The aim is to find the share of O replaced by F at which TiRu2WO8 (Cmm2) has a lattice parameter c of 5.683 Å, within 0.003 Å. Method: PET-MAD-S 1.6 in UPET. Calculations can be done at 0, 3.12, 6.25 and 12.5 % and at no other setting.

First run: 12.5 %, result 5.747 Å. Starting at the extreme setting left a value that is too high. Every remaining setting lies on one side. The next run uses 6.25 % and gives 5.721 Å.

Right direction, too short a step. The next run goes on to 3.12 % and gives 5.694 Å. The step helped but not enough. Going further, to 0 %, gives 5.684 Å. The result lies within the tolerance, so no further run is needed.